For YCuO2 (R-3m), the share of Y replaced by Bi is varied until the volume per atom comes to 15.89 Å³ within 0.10 Å³. Runs use VASP with r2SCAN. Only the settings 0, 33.3, 66.7 and 100 % are available for runs.

The first run, at 100 %, gives 17.26 Å³.

The first run used an end of the available range and gave a value above the target. Only settings on one side remain, so 66.7 % is run next. It gives 16.54 Å³.

From a straight line through the last two results, the target lies near 37 %. At 33.3 %, the closest available setting, the result is 15.90 Å³.

With this result inside the tolerance, the search for 15.89 Å³ is complete.